## Determination of the shear strain between [1-100] and [11-20] at which Hf (hcp) attains a specified electron–phonon coupling constant

The shear strain between [1-100] and [11-20] at which the electron–phonon coupling constant of Hf (hcp) reaches 0.491, within 0.020, is sought. It is determined by calculations with PBEsol in the unnamed plane-wave code. The available settings are restricted to 0, +2.25, +4.5 and +6.75 %.

Starting at 0 %, the calculation yields 0.412. At the outermost setting used in the first run, the value came out too low, which leaves only the settings on one side. Of these, +2.25 % is taken next and gives 0.435. A linear estimate from the last two results places the target near +7.7 %. The closest setting available is +6.75 %, which yields 0.813. Since the target falls between the values obtained at +2.25 % and +6.75 %, a run is made at +4.5 %, between them, giving 0.500. Agreement with the target within the tolerance is reached, and the search is closed, four runs having been made.